### Finding the pressure that gives KLaTiO4 (P4/nmm) a wanted birefringence

We want the birefringence of KLaTiO4 (P4/nmm) to come to -0.117, within 0.001, by changing the pressure. Calculations with PBEsol in VASP 6.6.1 show when it does. The choice is limited to 0, 2.5, 5 and 7.5 GPa, the only settings at which runs can be made.

The search begins at 0 GPa, which gives -0.134. The first result, taken at an end of the range, was too low. That leaves settings on one side only, so we go on with 5 GPa, which yields -0.117. That is close enough to the target of -0.117, and we are done after two runs.